The mean nearest-neighbour distance of CdS (zinc blende) depends on the thickness of a film with (110) faces. Using PBE in VASP, we search for the setting that brings it to 2.5227 Å, within 0.0030 Å. Each run must use one of the following settings: 4.2, 8.4, 12.6 and 16.8 Å.

We begin at 8.4 Å and obtain 2.5075 Å.

This lies below the target. A second run at 4.2 Å is needed to establish the direction, and it gives 2.4814 Å.

This is further from the target than before. A run on the opposite side, at 16.8 Å, yields 2.5343 Å.

The target lies between the results at 8.4 Å and 16.8 Å, so the next run is made at 12.6 Å, between them. It gives 2.5233 Å.

With this value the target of 2.5227 Å is met within the tolerance, and the search is finished.